Suppose we need the density of Sn (diamond) to be 2.3 g/cm³, within 0.2 g/cm³. We find the share of Sn replaced by Si that achieves this by calculating with PBEsol in VASP 6.6.1 at one setting after another. Runs were not possible at arbitrary settings. We could use 0, 12.5, 62.5, 75 and 100 % and no others.

Our first calculation is at 75 %. The result is 3.6 g/cm³. The value is too high so far. Since one result says nothing about the direction, we try a second setting, 100 %, and obtain 2.3 g/cm³. At 100 % we get 2.3 g/cm³, close enough to 2.3 g/cm³, so the search ends after two runs.